This entry records a search over share of Se replaced by S for InSe (single layer). The target is a mean nearest-neighbour distance of 2.5668 Å, within 0.0060 Å, and each run is a vdW-DF-C09 calculation in SIESTA 5.4.2. The available runs cover 0, 25, 50, 75 and 100 % and nothing in between.

The run at 0 % comes out at 2.6726 Å.

My first run used a setting at one end of the available range, and the value came out too high. That left only the settings on one side. I ran 50 % next, and it gave 2.5813 Å.

Since the last step fell short, I continue to 75 % and get 2.5640 Å.

That is within the tolerance, so I ended the search here after three runs.

By interpolation between runs, the value would be exactly 2.5668 Å at about 71.0 %.